For B2AsN (P-4m2) we ask which strain along [001] under uniaxial stress gives a uniaxial stress of −6.712 GPa within 0.700 GPa. The answer comes from a series of HSE06 calculations carried out in VASP 6.6.1. We can only run the calculation at the following settings: -1.6, -0.8, +0.8 and +1.6 %.

The first run, at −0.8 %, gives −3.491 GPa. At this point the value is too high. Recall that more stretching needs more tensile stress. Following this, we move to −1.6 %, which gives −6.932 GPa. That is within the tolerance, and the search ends here.